We search among 9 crystals that contain indium for one with a minimum direct gap of 0.84 eV within 0.06 eV, computing one candidate at a time with PBEsol in Quantum ESPRESSO.

The table below lists the formation energy of each candidate from earlier calculations.

| candidate | structure | formation energy (eV/atom) |
|---|---|---|
| AlGa3InP5 | R3m | −0.38 |
| AlIn2As3 | P3m1 | −0.25 |
| YSc4InN6 | C2/m | −1.65 |
| Sc2AlInN4 | I-4m2 | −1.22 |
| InSbO4 | P3_121 | −1.23 |
| AlInB2N4 | R3m | −0.49 |
| Al2InSb2As | P3m1 | −0.16 |
| ScAl2InS6 | R3 | −1.16 |
| ScAlIn2N4 | R3m | −0.71 |

Among crystals that contain indium, a higher formation energy has mostly gone together with a smaller minimum direct gap in earlier results, and the search makes use of this.

The first candidate is InSbO4, and its minimum direct gap comes out as 1.78 eV. This is too high, so we take a crystal with a higher formation energy next: AlInB2N4, whose formation energy is −0.49 eV/atom. It gives 0.81 eV. The value meets the target of 0.84 eV within the tolerance, so this crystal is the one we want.